Picking a crystal with a set shear modulus from crystals that contain tin

To find a crystal among 10 crystals that contain tin with a shear modulus of 13.8 GPa (within 2.0 GPa), I calculated candidates one at a time using MACE-MPA-0+D3(BJ) in MACE.

Here is the volume per atom for each candidate, taken from earlier calculations:

```
candidate	volume per atom (Å³)
Sn3Se4S2 (P3m1)	24.617
Hg2GeSnAsP3 (P1)	24.270
HfSi2SnO8 (P2)	11.067
Ba3Sn2O7 (I4/mmm)	15.708
Ba3ZrSn2O9 (Cmmm)	14.645
Sn4SeS7 (P3m1)	22.593
Al2SnO5 (Pnma)	11.845
GeSn2Se6 (P-31m)	24.356
SiGe3Sn2N8 (C2)	12.350
SnS2 (P4_2/nmc)	25.140
```

Earlier results for crystals that contain tin show that those with a larger volume per atom mostly have a lower shear modulus, which helps guide the choice.

I began with HfSi2SnO8 and got a shear modulus of 76.4 GPa. That is too high, so a crystal with a larger volume per atom comes next: Hg2GeSnAsP3, whose volume per atom is 24.270 Å³. It gives 18.1 GPa. Too high. Moving to a larger volume per atom, the next candidate is Sn3Se4S2 at 24.617 Å³, giving 18.3 GPa. Here Sn3Se4S2 breaks the rule of thumb, moving away from the target, so more than volume per atom matters. Since the result is above the target, I picked SnS2, with a larger volume per atom of 25.140 Å³, and got 13.1 GPa. With that, the search is over, since this crystal meets the target within tolerance.